### Finding the pressure that gives InSb (zinc blende) a target volume per atom

Which pressure brings the volume per atom of InSb (zinc blende) to 25.6 Å³, within 0.7 Å³? The answer is sought with PBE in the unnamed code. Calculations are available only at the following settings: -2, -1, 0, 0.9, 2.1, 4.5, 9, 15 and 30 GPa.

The search begins at 0 GPa, with a result of 36.5 Å³. So far the result is too high. It is known that pressure lowers the volume per atom. The search therefore continues with 0.9 GPa and obtains 35.7 Å³. The linear estimate from the last two runs is about 12.26 GPa. We take 15 GPa, the nearest setting available, and obtain 28.9 Å³. The last step did not go far enough. At 30 GPa the result is 25.7 Å³. That falls within the tolerance, which ends the search. It took four runs in total.

The runs described above are gathered here, with the earliest first.

```
pressure (GPa)  volume per atom (Å³)
0                               36.5
0.9                             35.7
15                              28.9
30                              25.7
```